Here we search among crystals. There are 11 crystals of two elements to choose from. We want a minimum direct gap of 3.990 eV (within 0.100 eV). Each calculation uses PySCF with HSE06 and covers one candidate. A note on structures. These were relaxed with PBEsol before the calculations here. To guide the choice, we use the mean atomic mass. It is known for all candidates, as listed below.

\begin{tabular}{lrr}
\hline
candidate & structure & mean atomic mass (u) \\
\hline
CuI & wurtzite & 95 \\
Li3Bi & Fm-3m & 57 \\
SiGe2 & Imm2 & 58 \\
SnC & wurtzite & 65 \\
TiO2 & P4\_2/mnm & 27 \\
CaSe & rock salt & 60 \\
ZnS & P6\_3mc & 49 \\
TiO2 & rutile & 27 \\
Li2Te & antifluorite & 47 \\
SiGe7 & P-43m & 67 \\
BN & wurtzite & 12 \\
\hline
\end{tabular}

For crystals of two elements, past results show a trend. When the mean atomic mass is higher, the minimum direct gap is mostly smaller. We let this guide the search. Our first calculation is for SiGe7. It gives 0.962 eV. Since the value is too low, a crystal with a lower mean atomic mass is chosen next. This is Li2Te, with 47 u, and it gives 3.980 eV. So this is the crystal that matches the target of 3.990 eV. The search ends.